Goal: a volume per atom of 10.4 Å³, within 0.9 Å³, among 16 crystals of space group P3m1. One candidate per run, calculated with PET-OMAD-S in UPET. The following table gives the mean atomic mass of every candidate, known in advance.

| candidate | mean atomic mass (u) |
|---|---|
| MgMoN2 | 37 |
| ZnHgTeSe | 118 |
| Y3Al2InN6 | 43 |
| Ta2VMoC2 | 89 |
| Cd2HgTe2Se | 127 |
| Cd3HgTe4 | 131 |
| Si7C5 | 21 |
| AlGaIn2Sb4 | 102 |
| Al2In3BN6 | 41 |
| AgAuI2 | 140 |
| Si3Sn5 | 85 |
| AlGa7P8 | 48 |
| GaInSbN | 80 |
| Zn2CdHgSe2S2 | 83 |
| Cu2AgAu | 108 |
| Zr3Hf2VN6 | 64 |

In earlier results on crystals of space group P3m1, mean atomic masses and volumes per atom mostly rise together, a higher mean atomic mass going with a larger volume per atom. The search relies on this.

The search starts with Zn2CdHgSe2S2, whose volume per atom comes out as 23.6 Å³. To lower the result, MgMoN2 is tried, with a lower mean atomic mass of 37 u. It gives 9.8 Å³. The search stops here, since this crystal matches 10.4 Å³.